### Finding the biaxial strain in the (001) plane at which MnCoNi5Pt (Pmmm) reaches a target volume per atom

We look for the biaxial strain in the (001) plane that brings the volume per atom of MnCoNi5Pt (Pmmm) to 11.58 Å³ (tolerance 0.01 Å³), using PET-OMat-S in UPET. Runs are possible only at -1.5, -1, -0.5 and 0 %.

A run at 0 % opens the search with 11.73 Å³. The current result is too high. It is known that stretching a crystal usually gives it more volume. This points to -0.5 %, which gives 11.65 Å³. A linear estimate places the target at about -0.94 %. Since -1 % is the nearest available setting, the next run uses it and gives 11.58 Å³. This meets the target of 11.58 Å³ within the tolerance, and the search stops.